Goal: a mean nearest-neighbour distance of 2.065 Å ± 0.001 Å for Ti4CN3 (C2/m), by varying the biaxial strain in the (001) plane. Calculations: GFN1-xTB, tblite. Runs can be made at 0, +0.75, +1.5 and +2.25 % only.

First, at 0 %, the result is 2.088 Å. Since the first run, at an end setting, already gave a value that is too high, only one side is left. Next: +1.5 %, giving 2.072 Å. The last two runs, joined by a straight line, point to about +2.16 %. At +2.25 %, the closest available, the result is 2.064 Å. The target of 2.065 Å is met within the tolerance, and the search stops here.

Each run described so far appears below, first to last.

\begin{tabular}{lr}
\hline
strain (\%) & mean nearest-neighbour distance (Å) \\
\hline
0 & 2.088 \\
1.5 & 2.072 \\
2.25 & 2.064 \\
\hline
\end{tabular}